On the strain along [0001] under uniaxial stress required for a chosen transverse strain in Ga2In2AsN3 (P3m1)

Using UPET at the PET-OMAD-S level, we search for the strain along [0001] under uniaxial stress at which Ga2In2AsN3 (P3m1) attains a transverse strain of 0.5 %, to within 0.1 %. Runs are available exclusively at -1.6, -0.8, +0.8 and +1.6 %, and no intermediate settings were examined.

An initial run at +0.8 % yields -0.2 %. The result to date is too low. It is established that a crystal that is stretched in one direction usually shrinks across it, so the search continues with -0.8 %, for which a value of 0.2 % is obtained.

The last two runs, joined by a straight line, indicate a setting of about -2.00 %. The nearest available choice is -1.6 %, returning 0.5 %. The target is reproduced within the tolerance, and the search terminates at this point.

The runs described above are listed below in the order in which they were carried out.

| strain (%) | transverse strain (%) |
|---|---|
| 0.8 | -0.2 |
| -0.8 | 0.2 |
| -1.6 | 0.5 |